**Picking a crystal by its maximum zone-centre phonon frequency without LO shift from crystals of space group Cm that contain sulfur**

To find which of 14 crystals of space group Cm that contain sulfur has a maximum zone-centre phonon frequency without LO shift of 406.0 cm⁻¹, within 9.0 cm⁻¹, we run MACE-MPA-0+D3(BJ) calculations in MACE on one candidate at a time. From earlier calculations we already know the bulk modulus for each candidate:

| candidate | bulk modulus (GPa) |
|---|---|
| BeSnS2 | 39.4 |
| ZrHf2Se4S2 | 35.8 |
| Zn4Cd4Te7S | 44.9 |
| GaIn2Se2S | 30.3 |
| Al8Se7S | 33.7 |
| Al6Se5S | 38.7 |
| MgCd2HgS4 | 57.4 |
| W2MoSe2S4 | 72.3 |
| Ga8Se7S | 36.4 |
| W2TeSe2S | 73.5 |
| W4MoS10 | 61.5 |
| Y4S5O | 75.2 |
| Mo3Te2Se3S | 50.4 |
| In8Se7S | 26.7 |

Among crystals of space group Cm that contain sulfur, a higher bulk modulus mostly goes with a higher maximum zone-centre phonon frequency without LO shift, according to earlier results. This helps us choose. Starting with Y4S5O, we get a maximum zone-centre phonon frequency without LO shift of 501.6 cm⁻¹. Too high. We pick a crystal with a lower bulk modulus, MgCd2HgS4 (57.4 GPa), and get 333.3 cm⁻¹. The last two results give a linear estimate of about 65.1 GPa for the bulk modulus. Of the remaining crystals, W4MoS10, at 61.5 GPa, is nearest, and it gives 458.2 cm⁻¹. The search ends here without a match. From the results so far and the search rule, the crystal we want should have a bulk modulus between 57.4 GPa and 61.5 GPa, but none of the untried candidates falls in that range. The closest result was that of W4MoS10, at 458.2 cm⁻¹.